## Choice of biaxial strain in the (001) plane for a target density in Li2CN2 (I4/mmm)

For Li2CN2 (I4/mmm) I look for the biaxial strain in the (001) plane that brings the density to 1.535 g/cm³ within 0.006 g/cm³. The runs are PET-MAD-S 1.6 calculations done in UPET. Calculations can be done at -3, -1.5, 0, +1.5 and +3 % and at no other settings.

A first calculation at +3 % yields 1.475 g/cm³.

With the value too low at this point, I use the fact that stretching a crystal usually lowers its density. Accordingly I run +1.5 % next, which gives 1.504 g/cm³.

On a straight line through the last two runs the target lies at about −0.1 %, so I go to 0 %, the nearest setting on offer. It gives 1.534 g/cm³.

With this value inside the tolerance, the search is complete after three runs.